I sought the pressure at which the mean nearest-neighbour distance of Al2GaCu2 (P3m1) comes to 2.4195 Å with a tolerance of 0.0030 Å, running PBEsol calculations in Quantum ESPRESSO at several settings. The available data are limited to the settings 0, 2, 4, 6 and 8 GPa.

I started the search at 0 GPa, where the value comes out as 2.4505 Å. The value so far is too high. Since pressure usually brings the atoms closer together, I move to 2 GPa, which gives 2.4347 Å.

The straight line through the previous two results meets the target near 3.9 GPa. I chose 4 GPa as the closest setting and obtained 2.4216 Å. That is close enough to 2.4195 Å, and the search is complete.

All of the runs discussed so far appear in the table that follows, in the order in which I performed them.

\begin{tabular}{lr}
\hline
pressure (GPa) & mean nearest-neighbour distance (Å) \\
\hline
0 & 2.4505 \\
2 & 2.4347 \\
4 & 2.4216 \\
\hline
\end{tabular}